**Search over biaxial strain in the (0001) plane for a chosen mean nearest-neighbour distance in Zr2AgC (P6_3/mmc)**

Question: at which biaxial strain in the (0001) plane does the mean nearest-neighbour distance of Zr2AgC (P6_3/mmc) reach 2.4860 Å, within 0.0007 Å? Answered by calculations with PET-OMat-S in UPET. Runs can be set up at -1, -0.5, 0, +0.5 and +1 %. Intermediate settings are not possible.

The first calculation, at 0 %, yields 2.4906 Å. Value too high at this point. Because stretching a crystal usually moves its atoms apart, the correction points toward -1 %. Run at -1 %: 2.4839 Å. A linear estimate gives about -0.69 %. Run at -0.5 %, nearest possible: 2.4872 Å. Search ended without a match. The results for -1 % and -0.5 %, which are neighbouring settings, lie on either side of 2.4860 Å, both outside tolerance. -0.5 % is closest at 2.4872 Å. Interpolated setting for the target: about -0.68 %.